This search looks for the pressure at which the lattice parameter c of WO3 (Pbcn) hits 7.385 Å to within 0.020 Å, using PBEsol as implemented in the unnamed code. Calculations can be done at 0, 4, 8 and 12 GPa, and at no other setting.

We start at 0 GPa and get 7.516 Å. The current result is too high. It helps to recall that pressure usually shortens the lattice parameters. Following that, we moved to 4 GPa, with a result of 7.373 Å. This is close enough. The answer is 4 GPa, with 7.373 Å. By interpolation between the runs, 7.385 Å exactly corresponds to about 3.66 GPa.